**The ionisation energy of films that contain silicon and the choice of one crystal to match a target**

Out of 9 films that contain silicon, the aim was to find one with an ionisation energy of 2.03 eV, allowing 0.10 eV. Candidates were calculated one after another with WC in GPAW. Before these calculations, the crystal structures had been relaxed with r2SCAN.

From earlier calculations, the band gap was available for all candidates, as shown here.

<table>
<tr><th>candidate</th><th>crystal structure</th><th>film</th><th>band gap (eV)</th></tr>
<tr><td>Si3GeSn2(11-20)</td><td>P3m1</td><td>4.1 Å, H-capped</td><td>2.0</td></tr>
<tr><td>SiO2(0001)</td><td>P3_221</td><td>9.1 Å</td><td>4.0</td></tr>
<tr><td>BaMgSi(100)</td><td>P4/nmm</td><td>4.6 Å</td><td>0.4</td></tr>
<tr><td>Mg2Si(110)</td><td>antifluorite</td><td>9.0 Å</td><td>0.5</td></tr>
<tr><td>SnSiO4(010)</td><td>P2_12_12</td><td>9.8 Å</td><td>1.8</td></tr>
<tr><td>BeSiAs2(110)</td><td>I-42d</td><td>11.3 Å</td><td>0.4</td></tr>
<tr><td>Al2SiGeO7(010)</td><td>Cm</td><td>7.8 Å</td><td>2.9</td></tr>
<tr><td>SiGe(010)</td><td>Cm</td><td>5.9 Å, H-capped</td><td>1.4</td></tr>
<tr><td>TiSiO4(010)</td><td>Pmc2_1</td><td>15.3 Å</td><td>3.1</td></tr>
</table>

Among films that contain silicon, earlier results showed that the ionisation energy was mostly higher where the band gap was larger. The search followed this trend.

We began with Mg2Si(110) and obtained 3.83 eV.

Being too high, the result led to the choice of BaMgSi(100), a crystal with a smaller band gap of 0.4 eV, which yielded 1.99 eV.

This crystal fell within the tolerance, so the search was complete after two runs.